A mean nearest-neighbour distance of 2.1089 Å, within 0.0020 Å, was sought for TaNbN2 (Imm2) by varying the thickness of a film with (100) faces. All runs were performed with PBE in VASP 6.6.1. Runs are restricted to the settings 4.4, 5.9, 7.4 and 8.9 Å.

The first run, at 7.4 Å, gave 2.1476 Å. The result exceeds the target. Since one run cannot indicate the direction, a further run was made at 8.9 Å, which yielded 2.1578 Å. Reversing the direction, a run was made at 4.4 Å, which yielded 2.1097 Å. This lies within the tolerance, and the search was ended after three runs.